For Ta2NbSi6 (C222), the strain along [010] under uniaxial stress required to bring the volume per atom to 14.457 Å³, within 0.020 Å³, was established by a series of PBEsol calculations with VASP 6.6.1. Runs can be performed only at the settings -1.2, 0, +1.2 and +2.4 %, and no intermediate values are accessible.

At 0 %, a value of 14.336 Å³ was obtained. The value obtained so far was too low. Since stretching a crystal usually gives it more volume, the search moved to +2.4 %, which gave 14.568 Å³. The target is reached at about +1.3 % according to a straight line through the last two results. At +1.2 %, the closest available setting, 14.452 Å³ was found. At +1.2 %, the value of 14.452 Å³ agrees with the target of 14.457 Å³, so no further runs were needed beyond these three runs.